For TeO3 (Pnma), the share of Te replaced by Se is sought that gives a formation energy of -0.4348 eV/atom to within 0.0300 eV/atom. Each setting is evaluated with PBE in VASP. Runs can be carried out at 0, 25, 50, 75 and 100 %, and at no other settings.

At 75 %, the initial calculation yields -0.2789 eV/atom. Because the value exceeds the target and one run gives no direction, the next calculation is made at 100 %, with the result -0.1215 eV/atom.

The last two runs, joined by a straight line, point to roughly 50 %. Since 50 % is the nearest setting available, it is calculated next and gives -0.4525 eV/atom. This lies within the tolerance, and the search ends.